A search among crystals that contain cadmium for a chosen effective hole mass

Using r2SCAN in VASP 6.6.1, I calculated the effective hole mass for one candidate at a time, to find which of 8 crystals that contain cadmium reaches 0.57 mₑ within 0.08 mₑ.

As a starting point, here are the band gaps of the candidates from earlier calculations.

| candidate | structure | band gap (eV) |
|---|---|---|
| Cd4HgTe5 | Imm2 | 0.76 |
| CaCdSn2O6 | R3 | 2.51 |
| ScInCdO4 | R3m | 1.70 |
| CdSnSe2 | R3m | 0.96 |
| Zn2Cd3Sn3O8 | C2 | 0.96 |
| ZnCd3Se4 | Pc | 1.18 |
| Cd4Te2SeS | P-42m | 0.92 |
| Cd5HgTe6 | P31m | 0.88 |

Earlier results for crystals that contain cadmium show that those with a larger band gap mostly have a larger effective hole mass. I used this to guide the choice of candidates.

1. I began with Cd4Te2SeS, whose effective hole mass came out as 0.23 mₑ.
2. Since this falls short of the target, I turned to a crystal with a larger band gap, namely ZnCd3Se4 (1.18 eV), and obtained 0.28 mₑ.
3. This value is too low. A larger band gap was called for, so I chose ScInCdO4, at 1.70 eV, which gave 2.18 mₑ.

I regret that the search ended without finding a crystal that meets the requirement. By the rule that guided it and by the results obtained, the band gap of the wanted crystal should fall between 1.18 eV and 1.70 eV. No untried candidate lies in that interval. Of all the crystals computed, ZnCd3Se4 came closest, with 0.28 mₑ.